Our aim was to identify, among 10 crystals of four elements, a crystal with a volume per atom of 10.70 Å³ to within 0.70 Å³. Each candidate's volume per atom was calculated in turn with PBE in VASP 6.6.1.

The following table lists the candidates together with their mean atomic mass, known in advance.

| candidate | structure | mean atomic mass (u) |
|---|---|---|
| MnFe3CoPd3 | Pmm2 | 75.08 |
| CoCuAs2P2 | P-1 | 55.71 |
| FeCoW2O8 | P2 | 50.87 |
| Cr2FeSnC | P4/mmm | 58.11 |
| Tb3Fe2SiGe | Pbcm | 98.46 |
| Zr2MoSnTe8 | P2/m | 118.16 |
| Sr2Ge2As3Cl3 | Cm | 65.16 |
| Ni4CuPdSn2 | R-3m | 80.27 |
| HfTiW2O8 | Pmmm | 60.17 |
| MgAg2SnSe4 | C2/m | 84.33 |

Earlier results for crystals of four elements show that those with a higher mean atomic mass mostly also have a larger volume per atom, and this was used to guide the choice of candidates.

The first candidate was MnFe3CoPd3, whose volume per atom came out as 13.57 Å³. That was higher than wanted, so the search continued with HfTiW2O8, which has a lower mean atomic mass at 60.17 u. Its result was 11.68 Å³. The last two results, joined by a straight line, suggest a mean atomic mass of about 52.44 u. The nearest remaining candidate is FeCoW2O8 (50.87 u), for which we found 11.17 Å³. With this result the sought crystal had been found, and no further candidates were examined.